The task: find the biaxial strain in the (0001) plane at which TiNb3C2N2 (P3m1) has a volume per atom of 11.078 Å³, within 0.010 Å³. We use r2SCAN in VASP 6.6.1 for each run. Only a fixed set of settings can be run: -0.5, 0, +0.5 and +1 %.

The first try is at 0 %, and it gives 10.984 Å³.

The last value was too low. Since stretching a crystal usually gives it more volume, the right move is toward +0.5 %. The result there is 11.078 Å³.

That falls within the tolerance. We are done after two runs.